# Target band gap within crystals that contain nitrogen

Among 10 crystals that contain nitrogen, one with a band gap of 3.169 eV, within 0.100 eV, is sought. Each candidate gets its own LDA calculation in GPAW. Geometries come from an earlier relaxation with PBE.

The mean atomic mass is already known for every candidate and is listed below.

```
candidate   structure  mean atomic mass (u)
AlIn3N4        Pmc2_1                 53.43
YAl2N3             Cm                 30.82
Ga5InN6            Cm                 45.62
Ga5AsP2N2          Cm                 51.35
AlGa2In3N6         Cm                 49.58
Ti2PN          P4/mmm                 35.18
Nb2WCN2          Amm2                 68.28
GaInN2           R-3m                 53.14
AlBN2            P3m1                 16.45
ScGa3In2N6         Pm                 47.32
```

In crystals that contain nitrogen, mean atomic mass is a useful guide, since earlier results mostly pair a higher mean atomic mass with a smaller band gap.

1. The first candidate is Ti2PN. Its band gap comes out as 0.000 eV.
2. To raise the result, the next crystal has a lower mean atomic mass: AlBN2, at 16.45 u. Its calculation gives 4.099 eV.
3. Since the value is too high, YAl2N3 is tried next for its higher mean atomic mass of 30.82 u. It gives 2.146 eV.

Nothing found after three runs. Going by the results and the search rule, the mean atomic mass sought lies between 16.45 u and 30.82 u. No remaining candidate sits in that interval. The nearest result was that of AlBN2, 4.099 eV.